So, for Ta2AsP (P-6m2), we're looking for the thickness of a film with (11-20) faces where the surface energy comes out at 2.211 J/m², within 0.010 J/m². Each run is a PBE calculation in GPAW. Here the choice is fixed in advance: a run is possible at 5, 6.7, 8.4 and 10.1 Å and at no other setting.

The first run, at 5 Å, gives 1.969 J/m².

Because the first run used an extreme setting and undershot, every remaining candidate lies on the same side. Next up is 8.4 Å, and it comes out at 2.215 J/m². That is within the tolerance, so we stop.